**Determination of the share of Si replaced by Ge at which Si3N4 (Fd-3m) attains a specified band gap**

This entry documents a search for the share of Si replaced by Ge at which Si3N4 (Fd-3m) attains a band gap of 2.54 eV (tolerance 0.07 eV), using PBE in FLEUR MaX-R8.1. The search is restricted to the computed settings, namely 0, 33.3, 50, 83.3 and 100 %.

At 33.3 %, the initial calculation yields 3.03 eV.
The result lies above the target. To establish the direction, a second calculation is performed at 83.3 %, which yields 2.13 eV.
A linear estimate from the last two results places the target near 61 %. The closest setting, 50 %, gives 2.55 eV.
The search therefore ends, having required three runs in total.